I wanted to find the strain along [001] under uniaxial stress at which SiGe3Sn2N8 (Pm) has a transverse strain of 0.276 % (tolerance 0.050 %), so I ran VASP 6.6.1 with r2SCAN at several settings. I can't choose the setting freely. The runs can be done at -2, -1, +1 and +2 % and at no other values.

I started at +1 % and got -0.255 %.

The value so far was too low. Since a crystal that is stretched in one direction usually shrinks across it, I knew which side to go to, and the next run at -2 % gave 0.515 %.

From a linear estimate based on the last two results, the target should lie near -1.1 %. I ran the closest available setting, -1 %, and got 0.259 %.

This is close enough to 0.276 %, and the search ended with that run.